The task is to find, among 12 crystals that contain tin, one with a minimum direct gap of 2.29 eV, to within 0.10 eV. Each candidate is calculated separately with PBEsol in GPAW. The following table collects the mean nearest-neighbour distance of the candidates from earlier calculations.

```
candidate,structure,mean nearest-neighbour distance (Å)
Sn5PbC6,P3m1,2.1819
BaSnP2O8,P-3m1,1.6948
Ge2SnTe3,Cm,2.8705
SnSe2,Fd-3m,2.7115
HfSnO3,cubic perovskite,2.2265
HfTiSn2O6,I4mm,2.0113
Hf2SiSnO8,I-4m2,1.8422
SnO2,C222_1,1.9312
HfSn2Pb3O9,Cmmm,2.1681
Zn4SiSn3P8,C2,2.3514
GaSnF5,Immm,1.9707
SrSnO3,R-3,2.1402
```

Earlier data on crystals that contain tin show a tendency that helps here. Those with a larger mean nearest-neighbour distance mostly have a smaller minimum direct gap, and the next candidate is chosen accordingly.

The first candidate is SnSe2, with a minimum direct gap of 0.37 eV. That is too low, so the next candidate has a smaller mean nearest-neighbour distance: HfSnO3, with 2.2265 Å. It gives 1.70 eV. A linear estimate from the last two results places the target near a mean nearest-neighbour distance of 2.0113 Å. The closest remaining candidate is HfTiSn2O6, at 2.0113 Å. It gives 2.11 eV. A linear estimate through the last two results gives a mean nearest-neighbour distance of about 1.9168 Å. Next is SnO2, with 1.9312 Å, the closest among the remaining candidates. The result is 2.24 eV. This crystal meets the target of 2.29 eV, and the search stops after four runs.